**A crystal with a set band gap, chosen from crystals of space group I4/m**

The band gap of 13 crystals of space group I4/m is calculated one by one with PBEsol in GPAW until one comes within 0.10 eV of 2.72 eV. Structural relaxation had been done earlier, with LDA.

The candidates are listed below together with their known mean atomic masses.

| candidate | mean atomic mass (u) |
|---|---|
| Ca2TiSnO6 | 34.3 |
| Sr2ZrSnS2O4 | 51.3 |
| HfTiPb2O6 | 73.7 |
| Ca2ZrTiO6 | 31.5 |
| ZrSnPb2S2O4 | 75.2 |
| Sr2HfSnO6 | 56.8 |
| Sr2ZrTiO6 | 41.0 |
| Sr2ZrRuO6 | 46.4 |
| Sr2TiSnO6 | 43.8 |
| AlFeBi2O6 | 59.7 |
| AlRuBi2O6 | 64.2 |
| Sr2HfTiO6 | 49.8 |
| TiSnPb2O6 | 67.7 |

Since earlier results for crystals of space group I4/m show that those with a higher mean atomic mass mostly have a smaller band gap, the mean atomic mass of each candidate offered a guide to where its band gap would lie.

Sr2TiSnO6 is calculated first. Its band gap is 3.27 eV. This is too high, so a crystal with a higher mean atomic mass is next: Sr2HfTiO6, whose mean atomic mass is 49.8 u. It gives 2.84 eV. The last two results, joined by a straight line, point to a mean atomic mass of about 51.5 u. Running Sr2ZrSnS2O4 (51.3 u), the nearest remaining, gives 2.80 eV. This crystal is the one that was looked for, and the search ends after three runs.